We ask at which biaxial strain in the (001) plane the effective hole mass of Ge3SnTeSe3 (Pm) reaches 0.347 mₑ, within 0.007 mₑ. LDA calculations in GPAW 26.7.0 answer this. The structures come from an earlier relaxation with r2SCAN+rVV10. Calculations are available only at -1.2, 0, +1.2 and +2.4 %.

The search begins at 0 %, with a result of 0.361 mₑ. This is too high. One run does not show which way to go. A second run at +1.2 % gives 0.416 mₑ. The direction was wrong. So we turn back and run at -1.2 %. It gives 0.328 mₑ. Between the neighbouring settings -1.2 % and 0 %, the result passes through the target of 0.347 mₑ. Neither setting is within the tolerance. The nearest result is 0.361 mₑ at 0 %. By linear interpolation, the target would be reached at about -0.5 %.